To find out at which biaxial strain in the (0001) plane the minimum direct gap of Sc2Ge2Te5 (P-3m1) equals 0.749 eV to within 0.007 eV, a series of rev-vdW-DF2 calculations was run in Quantum ESPRESSO. Only the settings 0, +1.5, +3 and +4.5 % were available for the runs.

Starting at 0 %, the calculation returns 0.762 eV. Run one used an end setting and came out too high. That leaves settings on one side only. Next is +3 %, which gives 0.673 eV. With the target between the results for 0 % and +3 %, the setting +1.5 %, which lies between these two, was tried next and gives 0.729 eV. Neither 0 % nor +1.5 % meets the tolerance, although the target of 0.749 eV lies between their results and the two settings are neighbours. The closest result is 0.762 eV, from 0 %. Drawing a straight line between both results gives about +0.6 % for the target.